In this example we ask at which pressure the density of PbS (rock salt) reaches 8.096 g/cm³, within 0.020 g/cm³. We answer the question with calculations using PBEsol in VASP. The available settings are limited to 0, 1, 2, 3 and 4 GPa, and the answer must be sought among these.

We begin at 0 GPa and obtain 7.727 g/cm³.

The current value is too low. From physics we expect the following: pressure raises the density. Following this, we continue with 2 GPa and obtain 7.971 g/cm³.

If we draw a straight line through the last two runs, it meets the target at roughly 3.0 GPa. We therefore take the nearest available setting, 3 GPa, and obtain 8.094 g/cm³.

With this result the target is met within the tolerance. In total the search required three runs.